Which strain along [110] under uniaxial stress brings the transverse strain of SrTiO3 (cubic perovskite) to -0.249 %? We accept results within 0.050 %. Each run is done with the unnamed plane-wave code at the r2SCAN+rVV10 level. Only the settings -2, -1, +1 and +2 % are available for runs.

Run 1 is at -2 % and gives 0.491 %.

So far the result is too high. From physics, a crystal that is stretched in one direction usually shrinks across it. The next setting is chosen on the side this points to. -1 % gives 0.240 %.

Drawing a straight line through the last two results gives about +0.9 %. The next run is at +1 %, the nearest option. The result is -0.230 %.

This matches -0.249 % within the tolerance. No further runs are needed.